PBE+D3(BJ) calculations in GPAW 26.7.0 are run on 10 crystals that contain chromium, one at a time, until one shows a mean nearest-neighbour distance of 2.0325 Å within 0.0300 Å. The table lists the known mean atomic mass of every candidate.

\begin{tabular}{lr}
\hline
candidate & mean atomic mass (u) \\
\hline
CrWSe2S2 (P3m1) & 76.32 \\
CrS3 (Ama2) & 37.04 \\
Cr2SiGeTe6 (R3) & 97.03 \\
CrMoGe2Te6 (R3) & 105.88 \\
CrO3 (Ama2) & 25.00 \\
CrWGe2Te6 (R3) & 114.67 \\
CrI2 (P2\_1) & 101.93 \\
CrI2 (Cmc2\_1) & 101.93 \\
VCrS4 (P-6m2) & 38.53 \\
CrSiTe3 (R-3) & 92.58 \\
\hline
\end{tabular}

Earlier results for crystals that contain chromium show that those with a higher mean atomic mass mostly have a larger mean nearest-neighbour distance. This guides the choice. We begin with VCrS4. Its mean nearest-neighbour distance comes out as 2.3101 Å. The value is too high. Moving to a lower mean atomic mass, we take CrO3, whose mean atomic mass is 25.00 u, and obtain 1.6236 Å. Drawing a straight line through the last two points gives a mean atomic mass of about 33.06 u for the target. CrS3, with 37.04 u, is the nearest remaining candidate and gives 2.0419 Å. With this result, the crystal fits the target of 2.0325 Å, and no further candidates are needed. The search took three runs.